The task is to pick out, among 11 crystals of three elements, one with an elastic constant C44 of 9 GPa, within 1 GPa. Each candidate is calculated in turn with PBE+D3(BJ) in VASP. What earlier calculations tell us about the volume per atom of the candidates is summarised in this table.

| candidate | volume per atom (Å³) |
|---|---|
| ZrGeTe (P4/nmm) | 21.1 |
| GaInSe2 (P6_3mc) | 26.9 |
| Ga2TeSe (P6_3mc) | 27.2 |
| MoTeS (P6_3mc) | 20.3 |
| HfTeSe (P3m1) | 26.5 |
| ZrAsBr (P3m1) | 25.4 |
| LaIO (P4/nmm) | 25.7 |
| Cd2PI (R3m) | 31.1 |
| Ge2Se3S (P3m1) | 21.5 |
| Sb2I3Cl3 (P31m) | 35.2 |
| YIO (P4/nmm) | 23.2 |

Past results for crystals of three elements suggest that a larger volume per atom mostly comes with a lower elastic constant C44. The search leans on that tendency when picking candidates. To start with, Sb2I3Cl3 is calculated and gives 3 GPa. That is too low, so the next candidate should have a smaller volume per atom: Cd2PI, with 31.1 Å³. It gives 1 GPa. Against expectation, Cd2PI takes the value away from the target. The volume per atom alone cannot decide the matter, and the search goes on. Being too low, the result points towards a smaller volume per atom, so Ga2TeSe is tried next. Its volume per atom is 27.2 Å³, and it yields 9 GPa. This is within the tolerance of the target value, so this crystal is the answer.